The aim is to find which of 12 crystals of space group Amm2 that contain platinum has a volume per atom of 25.3 Å³, within 0.2 Å³. The volume per atom is calculated for one candidate at a time with PBEsol in VASP 6.6.1.

The following table gives the known mean atomic mass of every candidate.

```
candidate      mean atomic mass (u)
La2AuPt                      167.47
Fe3Pt2Re3                    139.54
NiPtIr2Si4                    93.82
Pd2Pt3RuSi3                  109.27
Ni5PtSi3                      63.64
Ni2Pt4Si3                    109.11
Ni2Pd2PtRuSi3                 78.96
Mn3Pt2Re3                    139.20
AgAu2PdPt2                   166.40
PdPt5Ge3                     144.41
TiNbAl3PtRu4                  82.11
FePtB2                        68.14
```

In selecting candidates, use was made of the observation that crystals of space group Amm2 that contain platinum with a higher mean atomic mass mostly have a larger volume per atom, according to earlier results.

The first calculation, for NiPtIr2Si4, yields a volume per atom of 13.1 Å³. The result lies below the target, so La2AuPt, whose mean atomic mass is higher at 167.47 u, is calculated next. It yields 25.4 Å³. As the result lies within the tolerance, the search ended with this crystal.